This search asks which biaxial strain in the (001) plane gives FeNi3 (C2/m) a volume per atom of 11.09 Å³, to within 0.01 Å³. Each step is a PBE calculation in VASP. We can compute the crystal only at -0.5, 0, +0.5 and +1 %.

We start at 0 % and obtain 11.11 Å³.

The value so far is too high. Since stretching a crystal usually gives it more volume, the next run moves to -0.5 %, which gives 11.05 Å³. Neither -0.5 % nor 0 % hits the target within the tolerance, although these neighbouring settings bracket 11.09 Å³. The closest result belongs to 0 %, at 11.11 Å³. Drawing a straight line between the two gives an estimate of about -0.17 % for where the target lies.